### Screening crystals that contain tantalum by density

One at a time, 11 crystals that contain tantalum are calculated with vdW-DF-C09 in SIESTA 5.4.2 until one shows a density of 7.0 g/cm³, within 0.3 g/cm³.

Already known for each candidate is the mean atomic mass, given in the following table.

```json
[
  {"candidate": "TaNbO5 (Pm)", "mean atomic mass (u)": 50.6},
  {"candidate": "Ba2TaBiO6 (R-3)", "mean atomic mass (u)": 76.1},
  {"candidate": "TiTa (P-3m1)", "mean atomic mass (u)": 114.4},
  {"candidate": "TaS4 (P4/mcc)", "mean atomic mass (u)": 61.8},
  {"candidate": "TaAl3 (I4/mmm)", "mean atomic mass (u)": 65.5},
  {"candidate": "TaC (zinc blende)", "mean atomic mass (u)": 96.5},
  {"candidate": "TaSe4 (P4/mcc)", "mean atomic mass (u)": 99.4},
  {"candidate": "TaNbW4 (Cmmm)", "mean atomic mass (u)": 168.2},
  {"candidate": "TaRu3 (Cu3Au type)", "mean atomic mass (u)": 121.0},
  {"candidate": "TaPb2BiO6 (Pmna)", "mean atomic mass (u)": 90.0},
  {"candidate": "TaNbCN (P6_3mc)", "mean atomic mass (u)": 75.0}
]
```

Earlier results for crystals that contain tantalum show that those with a higher mean atomic mass mostly have a higher density, which guides the choice among these candidates.

1. First comes TaRu3, with a density of 14.0 g/cm³.
2. With the result above the target, TaNbO5 is chosen for its lower mean atomic mass of 50.6 u. It gives 6.1 g/cm³.
3. Linear estimation from the last two results suggests a mean atomic mass of about 58.6 u. Nearest among those left is TaS4, with 61.8 u, which gives 5.7 g/cm³.
4. For TaS4, the result moved away from the target, against the rule of thumb, so the mean atomic mass is evidently not all that counts. The search goes on. With the result below the target, TaNbCN is chosen for its higher mean atomic mass of 75.0 u. It gives 11.3 g/cm³.
5. Taking a straight line through the last two results, a mean atomic mass of about 64.9 u should meet the target. This makes TaAl3, at 65.5 u, the next choice, and it gives 6.9 g/cm³.

The crystal thus meets the target within the tolerance, and the search ended.